For CsPH2O4 (P2_1/m), the strain along [001] under uniaxial stress giving a mean nearest-neighbour distance of 1.4655 Å within 0.0005 Å is searched for, using PET-MAD-S 1.6 as implemented in UPET 0.3.1. The settings considered here are restricted to -4.5, -3, -1.5 and 0 %.

A first calculation at −4.5 % gives 1.4586 Å. It is known that stretching a crystal usually moves its atoms apart. With the current value too low, the calculation was therefore repeated at −1.5 %, which yielded 1.4656 Å. This lies within the tolerance, and the search was concluded after two runs. By interpolation between the runs, the target of exactly 1.4655 Å is placed at about −1.54 %.